Finding the thickness of a film with (10-10) faces that gives InP (wurtzite) a chosen electron affinity

For InP (wurtzite), the task is to find the thickness of a film with (10-10) faces at which the electron affinity equals 4.034 eV to within 0.030 eV. The runs below are PBE calculations done in Quantum ESPRESSO. The set of allowed settings is limited to 3.6, 7.3, 10.9 and 14.6 Å.

At 3.6 Å, the first run gives a value of 3.620 eV. The first run was made at an extreme setting, and the result was below the target. This leaves settings on one side only. We therefore try 10.9 Å next and obtain 4.196 eV. One result at 3.6 Å and one at 10.9 Å enclose the target. The next step is 7.3 Å, between them, with a result of 4.044 eV. Since this is close enough to 4.034 eV, the search is complete.